At what thickness of a film with (110) faces does the mean nearest-neighbour distance of GeSe2 (I-42d) reach 2.289 Å, within 0.002 Å? Calculations with PET-MAD-S 1.6 in UPET answer this question. The settings open to calculation are 8.5, 10.7, 12.8 and 15 Å.

The search starts at 15 Å, where the value is 2.326 Å. The opening run sat at one end of the range of settings. Its value is too high. This leaves only the settings on one side. The search continues with 10.7 Å, which yields 2.307 Å.

The direction was right, but the step was too short. At 8.5 Å, further along, the value is 2.289 Å. The tolerance is satisfied. The search therefore ends.

All of these runs are collected in the following table. They appear in the order in which they were carried out.

```
thickness (Å)	mean nearest-neighbour distance (Å)
15	2.326
10.7	2.307
8.5	2.289
```